Selecting a crystal from crystals that contain aluminium by its minimum optical phonon frequency

This search looks among 12 crystals that contain aluminium for one whose minimum optical phonon frequency equals 83.2 cm⁻¹, within 2.0 cm⁻¹. Candidates are calculated one after the other with PET-OMat-S in UPET 0.3.1. The following table gives the bulk modulus of the candidates, as obtained in earlier calculations.

```
candidate,structure,bulk modulus (GPa)
Al2TeC,R3m,59
Al5Ga2N7,R3m,184
Nb3AlNiMo3,Pmm2,185
AlCoNiIr,Pmmm,203
AlCuAg,C2/m,103
Al6Co2Ni3Cu,Cm,155
Al2GaInSb4,Pm,44
Al6InN7,R-3m,246
Ti5Al10Rh,P4mm,112
Al5Cu4Ag,Cm,102
Al5Ga3As5N3,Cm,76
TiAl4Ag2Mo,P4/mmm,111
```

Earlier results for crystals that contain aluminium show that those with a higher bulk modulus mostly have a higher minimum optical phonon frequency. The next candidate is chosen with this in mind.

For the first candidate, TiAl4Ag2Mo, the calculation gives 66.0 cm⁻¹. The result is below the target. The search therefore moves to a crystal with a higher bulk modulus, Al6Co2Ni3Cu (155 GPa), which gives 106.7 cm⁻¹. By a straight line through the two latest results, the target lies near a bulk modulus of 130 GPa. So next is Ti5Al10Rh, at 112 GPa: 83.2 cm⁻¹. That meets the target of 83.2 cm⁻¹ within the tolerance, and the search stops after three runs.